Finding a target maximum zone-centre phonon frequency without LO shift within crystals that contain gallium

Among 12 crystals that contain gallium, we look for a maximum zone-centre phonon frequency without LO shift of 326 cm⁻¹, allowing a tolerance of 20 cm⁻¹. The maximum zone-centre phonon frequency without LO shift is computed with WC in GPAW, one candidate at a time. Values of the mean nearest-neighbour distance are already available for all candidates from earlier calculations and are summarized in the following table.

| candidate | mean nearest-neighbour distance (Å) |
|---|---|
| AlGaB2As4 (P-42m) | 2.2144 |
| AlGaB2P4 (P-42m) | 2.1108 |
| GaRu (CsCl type) | 2.5985 |
| GaAs (wurtzite) | 2.4606 |
| GaAlSb2 (P-4m2) | 2.6531 |
| GaSb (wurtzite) | 2.6444 |
| Ga5As4P (I-4) | 2.4214 |
| BaGaGeH (P3m1) | 2.1637 |
| Ga3AlAs4 (P-43m) | 2.4596 |
| LaGa6 (Pm-3m) | 2.5650 |
| SrLiGaP2 (I-4m2) | 2.6190 |
| GaIr (CsCl type) | 2.6263 |

In crystals that contain gallium, as earlier results show, those with a larger mean nearest-neighbour distance mostly have a lower maximum zone-centre phonon frequency without LO shift. The search is directed accordingly.

1. Starting with BaGaGeH, we obtain a maximum zone-centre phonon frequency without LO shift of 1141 cm⁻¹.
2. This is too high, so a crystal with a larger mean nearest-neighbour distance comes next: GaAlSb2, whose mean nearest-neighbour distance is 2.6531 Å. It gives 324 cm⁻¹.

This crystal matches the target of 326 cm⁻¹ within the tolerance and is the one that was looked for.